Search for TaGe2Sb (R3m): at what biaxial strain in the (0001) plane is the Fermi velocity equal to 3.61 ×10⁵ m/s, within 0.01 ×10⁵ m/s? Each run is an r2SCAN+rVV10 calculation in VASP 6.6.1. Runs are available only at 0, +1, +2 and +3 %.

The search starts at 0 %. The result is 3.74 ×10⁵ m/s. The first run used the setting at the end of the range, and its value was too high. Only settings on one side remain. The next run uses +1 % and gives 3.68 ×10⁵ m/s. A straight line through the two latest runs meets the target at about +2.2 %. At +2 %, the nearest setting, the run gives 3.61 ×10⁵ m/s. That is close enough to 3.61 ×10⁵ m/s. Search done after three runs.